The mean nearest-neighbour distance of Si2N2O (Cmc2_1) should come to 1.685 Å, within 0.001 Å. The question is which biaxial strain in the (001) plane achieves this. Runs with PBEsol in VASP are used to find out. Only 0, +1, +2 and +3 % can be used. Other settings are not available for runs.

The opening run uses +3 %. It yields 1.687 Å. So far the result is too high. Since stretching a crystal usually moves its atoms apart, the search moves to +2 %. That run gives 1.681 Å. +2 % and +3 % are neighbouring settings. The target of 1.685 Å lies between their results. Neither result is within the tolerance. The closest is +3 %, at 1.687 Å. A straight line between the two results reaches the target at about +2.7 %.